We seek the thickness of a film with (110) faces at which AgGaS2 (I-42d) attains a band gap of 2.609 eV to within 0.050 eV, determining it through HSE06@PBE calculations in GPAW 26.7.0. The geometries entering these calculations stem from an earlier relaxation with PBEsol. It should be kept in mind that the available settings are limited to 4, 8, 12 and 16 Å.

Starting at 12 Å, one obtains 2.747 eV. The result exceeds the target, but one run alone does not reveal which way to move, so a further calculation at 16 Å follows and gives 2.586 eV. This lies within the tolerance, and the search ended there.